Finding the biaxial strain in the (100) plane that gives W5Mo2 (Fmmm) a wanted mean nearest-neighbour distance

We want the mean nearest-neighbour distance of W5Mo2 (Fmmm) to come to 2.728 Å, within 0.001 Å, by changing the biaxial strain in the (100) plane. Calculations with SevenNet-0 in SevenNet show when it does. The choice is limited to 0, +0.75, +1.5 and +2.25 %, the only settings at which runs can be made.

The search begins at +2.25 %, which gives 2.740 Å. The current value is too high. Since stretching a crystal usually moves its atoms apart, we choose +1.5 %, and the result is 2.735 Å.

A linear estimate from the last two runs points to about +0.45 %, so we run at +0.75 %, the closest setting, and get 2.731 Å. A straight line through the last two runs reaches the target at about +0.19 %. The nearest available setting is 0 %, which gives 2.728 Å. This is within the tolerance, so the search stops here.